For CrCoBr4 (Cmmm), which pressure brings the density to 5.525 g/cm³, within 0.030 g/cm³? We calculate it with PBEsol, using Quantum ESPRESSO 7.5. Only 0, 2, 4 and 6 GPa are possible settings for a run here.

The first run, at 0 GPa, gives 5.296 g/cm³.

We are too low at the moment. We know that pressure raises the density. That points to 2 GPa, which gives 5.505 g/cm³.

The result matches 5.525 g/cm³ within the tolerance, which ends the search after two runs.